Among 13 crystals that contain calcium, a crystal is sought whose entropy at 298 K equals 27 J/(K·mol of atoms), within 2 J/(K·mol of atoms). Each candidate is calculated in turn with PBEsol in VASP 6.6.1. Values of the mean nearest-neighbour distance, taken from earlier calculations, are shown for every candidate in the table.

```
candidate           mean nearest-neighbour distance (Å)
SrCaW2O8 (I-4)                                    1.915
CaPb3 (Cu3Au type)                                3.441
CaS (rock salt)                                   2.819
CaPd2As2 (I4/mmm)                                 2.639
CaH2 (Pnma)                                       2.269
SrCaCd4P4 (C2/m)                                  2.683
CaPb3Te4 (Pm-3m)                                  3.209
CaSe (P6_3/mmc)                                   2.868
CaGaGeH (P3m1)                                    2.078
CaMgC2O6 (R-3)                                    1.480
CaCl2 (Pnnm)                                      2.719
CaB6 (Pm-3m)                                      1.860
CaMoO4 (I4_1/a)                                   1.887
```

Among crystals that contain calcium, a larger mean nearest-neighbour distance has mostly gone with a higher entropy at 298 K in earlier results. The choice of candidate follows this.

First in line is CaPd2As2. Its calculated entropy at 298 K is 41 J/(K·mol of atoms). Since the result exceeds the target, the next candidate is CaGaGeH, with a smaller mean nearest-neighbour distance of 2.078 Å. Its result is 27 J/(K·mol of atoms). In total two runs were needed to find the crystal that was looked for.